The question is which of 10 crystals of three elements has an effective electron mass of 0.35 mₑ, within 0.01 mₑ. I calculated the effective electron mass with r2SCAN in the unnamed code, one candidate at a time. These are the band gap values from earlier calculations, one per candidate:

```
candidate          band gap (eV)
ZnCd4Te5 (Imm2)            1.219
LiCuS (P6_3/mmc)           1.309
NaSnP (P6_3mc)             0.876
In2AsP (I-42d)             0.544
SrMgO2 (P4/mmm)            2.597
Ca2In2O5 (Ima2)            1.520
Rb5KF6 (C2/m)              6.435
LuAsO4 (I4_1/amd)          4.715
Si2Ge3Sn (Cmc2_1)          0.486
GaCuTe2 (I-42d)            0.724
```

The earlier results for crystals of three elements point to a trend: a larger band gap mostly goes along with a larger effective electron mass. That's what guides the choice here.

1. I started with In2AsP, which gives 0.04 mₑ.
2. Since the result is below the target, I picked a crystal with a larger band gap, LuAsO4 with 4.715 eV, and got 0.43 mₑ.
3. Too high. Moving to a smaller band gap, the next candidate is Ca2In2O5 (1.520 eV), which gives 0.35 mₑ.

It's within the tolerance, so this is the one. Total: three runs.